# Control of mean nearest-neighbour distance in YIr (CsCl type) by thickness of a film with (110) faces

At which thickness of a film with (110) faces does the mean nearest-neighbour distance of YIr (CsCl type) come to 2.8742 Å, within 0.0040 Å? Calculations with PBEsol, performed in Quantum ESPRESSO, are used to answer this. Calculations are available only at the following settings: 4.8, 9.6, 14.3 and 19.1 Å.

An initial run is made at 9.6 Å and gives 2.8462 Å. The value is too low, and one run alone does not indicate the direction of change. A second run at 19.1 Å gives 2.8872 Å. Since the target is bracketed by the runs at 9.6 Å and 19.1 Å, an intermediate setting of 14.3 Å is chosen. The result is 2.8763 Å. The result is close enough to the target, and the search stops after three runs.